At what biaxial strain in its plane does the film height of Cr4S3Br4O (single layer) come to 5.510 Å, within 0.004 Å? The runs below, done with LDA in CP2K, answer this. Keep in mind that we can run it at 0, +0.5, +1 and +2 %, and at no other setting.

The first setting tried was +2 %, and it gave 5.467 Å.
Next comes +1 %, with a result of 5.509 Å. The reason for this choice is that the first run, at an end of the available settings, gave a value that was too low, which leaves only one side open.
This result is close enough to 5.510 Å, so no further runs are needed. The search took two runs in total.